Target: a density of 5.328 g/cm³ for ZnCd5Se3S3 (P3m1), within 0.010 g/cm³. The setting varied is biaxial strain in the (10-10) plane, and each run uses Stillinger-Weber in LAMMPS 22 Jul 2025. Runs can be performed only at -2.25, -1.5, -0.75 and 0 %.

First run: 5.253 g/cm³ at 0 %. The value so far is too low. Since stretching a crystal usually lowers its density, the next setting is -1.5 %, which gives 5.361 g/cm³. From the last two runs, a linear estimate places the target at roughly -1.04 %. The run at -0.75 %, the nearest setting, yields 5.306 g/cm³. The search ends without a match. The target of 5.328 g/cm³ falls between the results for neighbouring settings -1.5 % and -0.75 %, yet both miss the tolerance. -0.75 % comes closest, with 5.306 g/cm³, and linear interpolation puts the target near -1.05 %.